Goal: among 15 films that contain cadmium, find one with a work function of 4.57 eV within 0.06 eV. The work function is computed with PBEsol in VASP for one candidate after another.

The table below lists the mean nearest-neighbour distance of each candidate from earlier calculations.

| candidate | crystal structure | film | mean nearest-neighbour distance (Å) |
|---|---|---|---|
| CdO(110) | rock salt | 11.7 Å | 2.300 |
| ScAlCdAg(110) | F-43m | 7.0 Å | 2.823 |
| Mg3Cd(10-11) | P6_3/mmc | 11.0 Å | 3.026 |
| CaCdAu2(110) | Heusler | 7.3 Å | 2.899 |
| Cd2NF(11-20) | R-3m | 6.9 Å | 2.257 |
| Al4CdPt(11-20) | R-3m | 8.5 Å | 2.529 |
| Al4Cd(10-11) | R-3m | 7.5 Å | 2.729 |
| CdCoF4(010) | Cmmm | 13.9 Å | 2.058 |
| CdSiCS(11-20) | P3m1 | 5.0 Å | 2.014 |
| Al5Cd2(100) | I4/mmm | 7.4 Å | 2.807 |
| NaCd(010) | Pmmn | 13.1 Å | 3.076 |
| CdSnAsP(11-20) | R3m | 6.4 Å | 2.509 |
| Mg6CdAg(10-11) | – | 7 Å, Ag at the surface | 2.856 |
| ZnCdPt2(110) | P4/mmm | 6.1 Å | 2.640 |
| MnAlCdCu(110) | P4mm | 8.0 Å | 2.564 |

Earlier results for films that contain cadmium show that those with a larger mean nearest-neighbour distance mostly have a smaller work function. This relation guides the choice among the candidates. I began with Al4Cd(10-11). Its work function comes out as 4.16 eV. Below the target, so next comes Al4CdPt(11-20), whose mean nearest-neighbour distance is smaller at 2.529 Å. It gives 4.25 eV. The value lies below the target, which points to a smaller mean nearest-neighbour distance. The next candidate is Cd2NF(11-20), with 2.257 Å, and it yields 4.54 eV. This crystal meets the criterion, so I stopped after three runs.